Dependence of the lattice parameter b of MnNi (Amm2) on pressure

The question addressed was at what pressure the lattice parameter b of MnNi (Amm2) would be 2.5056 Å, with a tolerance of 0.0040 Å. It was answered by a series of PBEsol calculations in GPAW 26.7.0. No settings other than 0, 5, 10 and 15 GPa could be used for the runs.

The initial setting was 10 GPa, for which 2.4572 Å was obtained.
The current value was too low, and because pressure usually shortens the lattice parameters, the search turned to the side this implied. At 0 GPa the result was 2.5078 Å.
This met the target of 2.5056 Å within the tolerance, and no further runs were made.